Among 15 point defects in crystals that contain mercury, I looked for one with a change in volume per atom of -1.242 %, within 0.200 %, calculating one at a time with SevenNet-l3i5+D3(BJ) in SevenNet 0.13.0. The table below collects the distance to the site's neighbours of the candidates from earlier calculations.

```
candidate	crystal structure	defect	mean distance to neighbours (Å)
Zn4Hg4SeS7	P3m1	4.76% Bi	2.7893
Cu6Hg3As4S12	R3	P-doped, cell of 25 atoms	2.3228
Zn3Hg3Te5S	P3m1	11.1% Cu	2.5682
CdHgS2	P-4m2	Au-doped, cell of 32 atoms	2.5019
HgSe	P3_221	Te-doped, cell of 24 atoms	2.7087
HgO	Pnma	F-doped, cell of 32 atoms	2.2745
HgS	zinc blende	6.25% Pb	2.7919
MgCdHgTe3	P3m1	Ga-doped, cell of 24 atoms	2.6936
HgCdTe2	R3m	Li-doped, cell of 28 atoms	2.6635
Cu2HgSiSe4	I-4	Bi-doped, cell of 32 atoms	2.7416
KHgSb	P6_3/mmc	25% Se	2.8288
Ag2HgSiTe2Se2	C2	Cu-doped, cell of 32 atoms	2.5220
HgCdSe2	P-4m2	6.25% Bi	2.8340
MgHg3Te4	I-42m	P-doped, cell of 32 atoms	2.4659
Cd3Hg3Te4Se2	P3m1	In-doped, cell of 36 atoms	2.7380
```

To choose, I relied on what earlier results show for point defects in crystals that contain mercury: where the distance to the site's neighbours is larger, the change in volume per atom is mostly larger too. The first candidate was HgCdSe2 with 6.25% Bi, and its change in volume per atom came out as 1.635 %. To bring the value down, I chose Cu-doped Ag2HgSiTe2Se2, with a smaller distance to the site's neighbours of 2.5220 Å, and it gave -2.610 %. The last two results, joined by a straight line, point to a distance to the site's neighbours of about 2.6225 Å. Among those left, Li-doped HgCdTe2 is closest with 2.6635 Å. Its result was -1.316 %. That matches the target of -1.242 %, so the search among the crystals ended here after three runs.